**Target band gap: a search over crystals of space group I-4m2 that contain phosphorus**

Which of 9 crystals of space group I-4m2 that contain phosphorus has a band gap of 1.52 eV, within 0.06 eV? We compute the band gap one candidate at a time with PW91 in FLEUR MaX-R8.1. Relaxation of the structures was done earlier with PBE.

Listed below is the mean atomic mass of each candidate, already known:

```
candidate	mean atomic mass (u)
In5As2P3	81.7
Al4GaP5	33.3
Al2SbP2N	41.9
In5AsP4	77.3
Al2GaP2N	33.3
Al5As2P3	37.8
ZnNiPCl	47.6
Al2InP2N	40.8
YCoCuP2	54.7
```

Earlier results show that, for crystals of space group I-4m2 that contain phosphorus, the band gap is mostly smaller when the mean atomic mass is higher. This guides which candidate comes next.

Starting with YCoCuP2, the band gap comes out as 0.00 eV. Below the target, hence Al4GaP5 next, whose mean atomic mass of 33.3 u is lower. Result: 1.64 eV. Since the value is too high, we pick Al2InP2N with its higher mean atomic mass (40.8 u) and obtain 0.28 eV. Since the value is too low, we pick Al5As2P3 with its lower mean atomic mass (37.8 u) and obtain 1.48 eV. Al5As2P3 reaches 1.48 eV, which meets the target.